**Finding the pressure that gives Si2N2O (Cmc2_1) the wanted minimum optical phonon frequency**

The aim here is to find the pressure at which Si2N2O (Cmc2_1) has a minimum optical phonon frequency of 195.9 cm⁻¹, within 2.0 cm⁻¹. The calculations use PBEsol in VASP. Runs exist for 0, 4, 8 and 16 GPa and for no other settings.

We start at 0 GPa, which gives 175.5 cm⁻¹.

At the end of the range, the first run gave a value that is too low. That leaves settings on one side only. Next is 4 GPa, which gives 196.7 cm⁻¹.

That result is within the tolerance, which ends the search.